### How the biaxial strain in the (001) plane must be set to reach the wanted band gap in Ba2ZnSb2 (Ibam)

Task: determine the biaxial strain in the (001) plane for which the band gap of Ba2ZnSb2 (Ibam) equals 0.195 eV to within 0.007 eV, using PBEsol calculations in VASP 6.6.1. Restrict the search to -1, -0.5, 0, +0.5 and +1 %, since these are the only settings at which runs can be carried out.

Run 1 at 0 %: 0.262 eV. This is too high, and one run does not show which way to go, so a second run is made at +1 %. It gives 0.324 eV. A straight line through the two latest results meets the target near -1.08 %, so the next run is at -1 %: 0.192 eV. That lies within the tolerance, and the search is complete after three runs.